**Searching crystals that contain vanadium for a wanted density**

The search runs over 14 crystals that contain vanadium. The target density is 3.60 g/cm³, within 0.30 g/cm³. One candidate at a time gets a SevenNet-0 calculation in SevenNet.

One thing is known in advance: the mean atomic mass. This table gives it for each candidate.

```
candidate         mean atomic mass (u)
V2O3 (Pnma)                       30.0
V2C (CdI2 type)                   38.0
ZrVN2 (Pmmm)                      42.5
Ta2VCN2 (P3m1)                    75.5
V3Au (Pm-3n)                      87.4
ZrV2N3 (I4/mmm)                   39.2
Ta2VC3 (C2/c)                     74.8
Ba3V2O7 (I4/mmm)                  52.2
HfVO4 (R-3m)                      48.9
LaYV2O8 (I-4)                     38.1
VSi2 (P6_222)                     35.7
Na2V3MnO8 (R3)                    27.3
V2Ga5 (P4/mbm)                    64.4
VIrO3 (R3c)                       58.2
```

We can lean on earlier results for crystals that contain vanadium. In those, the density is mostly higher where the mean atomic mass is higher. So we pick candidates with that in mind.

The search begins with HfVO4. Its density is 8.10 g/cm³. The value is above the target. Next comes a crystal with a lower mean atomic mass: Na2V3MnO8, at 27.3 u. Its result is 3.79 g/cm³. That is close enough to the target. This crystal is the one, and it took two runs to find.